Here we search for the biaxial strain in the (0001) plane that brings the minimum direct gap of ZrHfSnS6 (P3m1) to 1.300 eV within 0.010 eV, using vdW-DF-cx in SIESTA 5.4.2. Before these calculations, the structures had been relaxed with PBE+D3(BJ), which is not the method used for the values here. The available settings are 0, +0.75, +1.5 and +2.25 %, and no others can be used for a run.

We start at 0 % and obtain 1.437 eV.

The first run used a setting at one end of the range, and its value came out too high. That leaves only settings on one side, so the next run uses +0.75 %, which gives 1.368 eV.

Fitting a straight line through the last two results gives about +1.49 %. The next run is at +1.5 %, as close as we can get, and it gives 1.300 eV.

With this, we are within the tolerance of the target, and no further runs are needed.